The aim is to find the share of S replaced by Se at which the mean nearest-neighbour distance of WMo3S8 (Imm2) reaches 2.51 Å within 0.01 Å. Each run uses rVV10 in the unnamed plane-wave code. Only the settings 0, 12.5, 50, 75 and 100 % are available for calculation.

Starting at 100 %, the result is 2.57 Å. A value that is too high at the end of the range leaves only one direction open. This was the case for the first run. The next run used 50 %. The calculation gave 2.48 Å.

A linear estimate gives about 67 %. The nearest setting that can be used is 75 %. It gives 2.50 Å. This result matches the target of 2.51 Å within the tolerance. The search ends here, after three runs.